## Finding the biaxial strain in the (001) plane that gives VClO (Pmmn) a desired mean nearest-neighbour distance

At which biaxial strain in the (001) plane does the mean nearest-neighbour distance of VClO (Pmmn) come to 2.1147 Å, within a tolerance of 0.0010 Å? To answer this, a series of r2SCAN+rVV10 calculations was run in the unnamed plane-wave code. Calculations are available only at 0, +0.75, +1.5 and +2.25 %, so the answer can be given only in terms of these settings.

A first calculation at 0 % gives a value of 2.0942 Å.

The present value is too low. Given that stretching a crystal usually moves its atoms apart, the appropriate step is towards +1.5 %, and the run at that setting returned 2.1074 Å.

A linear estimate based on the last two runs puts the target near +2.33 %. Since the closest setting available is +2.25 %, the run is made there, with a result of 2.1142 Å.

The result is thus within the tolerance, which concludes the search after three runs.